In this section, 15 films with (11-20) faces were searched for one with an ionisation energy of 5.12 eV to within 0.06 eV. The runs were made one after another with r2SCAN in VASP 6.6.1. The table below lists the mean nearest-neighbour distance of the candidates, taken from earlier calculations.

```
candidate,crystal structure,film,mean nearest-neighbour distance (Å)
KClO3(11-20),R3m,11.4 Å,1.7505
ZnHgS2(11-20),R3m,5.9 Å,2.3275
Sn2TeSe(11-20),R-3m,4.3 Å,2.8042
BaCd2P2(11-20),P-3m1,8.9 Å,2.7240
Zn5Te4Se(11-20),R3m,6.4 Å,2.5412
ZnS(11-20),R3m,7.6 Å,2.2697
CdSiTeC(11-20),R3m,5.8 Å,2.0580
MgCdS2(11-20),R-3m,3.8 Å,2.4137
MgS2(11-20),R-3m,7.9 Å,2.2252
Ga2AsP(11-20),R3m,5.9 Å,2.3635
InAgSe2(11-20),P3m1,4.3 Å,2.5249
Al2InSb3(11-20),P3m1,8.9 Å,2.6892
GaInSbP(11-20),P3m1,6.3 Å,2.4940
ScInO3(11-20),P3m1,11.8 Å,2.0804
Zn2TeSe(11-20),P3m1,4.2 Å,2.4239
```

In choosing among the candidates, use was made of earlier results for films with (11-20) faces: those with a larger mean nearest-neighbour distance had mostly shown a lower ionisation energy. A first calculation, for ZnHgS2(11-20), gave an ionisation energy of 6.07 eV. The value lay above the target. The next candidate therefore had a larger mean nearest-neighbour distance: BaCd2P2(11-20), with 2.7240 Å, which gave 3.98 eV. A straight line through the last two results put the target at a mean nearest-neighbour distance of about 2.5077 Å. Of the candidates left, GaInSbP(11-20) came nearest, at 2.4940 Å, and it gave 5.11 eV. With this, the crystal in question had been found, and the search concluded.